## Hf3SnO8 (P-43m): adjusting pressure to reach a target band gap

The aim is to find the pressure at which Hf3SnO8 (P-43m) has a band gap of 4.097 eV, to within 0.006 eV. The runs use LDA in VASP. We can only run the calculations at 0, 2.5, 5 and 10 GPa.

Run one is at 0 GPa. It gives 4.025 eV. The value from the first run, made at the extreme setting, is too low. With only one direction left, we take 2.5 GPa next. The result is 4.060 eV. A straight line through the last two runs reaches the target at about 5.1 GPa. The nearest available setting is 5 GPa, which gives 4.093 eV. The result matches the target within the tolerance, so we stop here.